### Finding the pressure that gives InPbS (R-3m) a chosen lattice parameter c

Which pressure gives InPbS (R-3m) a lattice parameter c of 42.8526 Å within 0.0500 Å? Runs with rev-vdW-DF2 in VASP 6.6.1 answer this. The available settings are limited to 0, 1, 2 and 3 GPa.

At 2 GPa: 42.0577 Å. 0 GPa comes next, because the value is too low and pressure usually shortens the lattice parameters. It yields 42.8370 Å. The search is complete after two runs, as this result lies within tolerance.